The volume per atom of CsYO2 (P6_3/mmc) should come to 17.59 Å³, within 0.05 Å³. Runs with PBEsol in GPAW 26.7.0 search for the pressure that gives it. Calculations can be done at 0, 1.5, 3, 4.5 and 6 GPa and at no other settings.

At 0 GPa, the first run gives 17.90 Å³. Because pressure lowers the volume per atom, a value that is too high points to 1.5 GPa as the next setting. It gives 17.61 Å³. That is close enough to the target of 17.59 Å³, and the search stops after two runs.